Setting the density of YZn3As2P (P-6m2) through adjustment of the biaxial strain in the (11-20) plane

For YZn3As2P (P-6m2), the biaxial strain in the (11-20) plane is sought at which the density equals 4.299 g/cm³ within 0.006 g/cm³. The search uses PET-OMAD-S as implemented in UPET 0.3.1. Runs may be carried out at 0, +0.75, +1.5 and +2.25 %, and at no other settings.

Starting at 0 % yields 4.369 g/cm³. It is known that stretching a crystal usually lowers its density. With the present value too high, the search therefore moves to +1.5 %, which returns 4.295 g/cm³. This is within tolerance of the target, so the search ends here.